We want to find the biaxial strain in the (001) plane at which the in-plane stress of Ni (fcc) comes to 3.5 GPa, to within 0.4 GPa, using PBE calculations in VASP 6.6.1. We can run the calculation at -1.5, -0.75, +0.75 and +1.5 %, but not at settings between these values.

At −1.5 %, the starting point, the result is −4.3 GPa. Our current value was too low. Physics helps here: more stretching needs more tensile stress. That fixes the side of the next setting, +0.75 %, and the run there gave 1.8 GPa. Taking a straight line through the last two runs, we expect the target near +1.38 %. The run at +1.5 %, the nearest setting available, gives 3.4 GPa. That result falls inside the tolerance, and the search ends after three runs.